Target: a minimum optical phonon frequency of 195.09 cm⁻¹ ± 0.90 cm⁻¹ for HfNiGe (half-Heusler), by adjusting the biaxial strain in the (001) plane. Calculations: PBEsol, VASP 6.6.1. Only the settings -3.6, -2.4, -1.2 and 0 % are available for runs.

The first run, at 0 %, gives 200.10 cm⁻¹. -1.2 % is tried next and gives 194.66 cm⁻¹. It was the only direction left, because the first run used an extreme setting and its value was too high. That meets the target of 195.09 cm⁻¹: at -1.2 %, the result is 194.66 cm⁻¹, after two runs.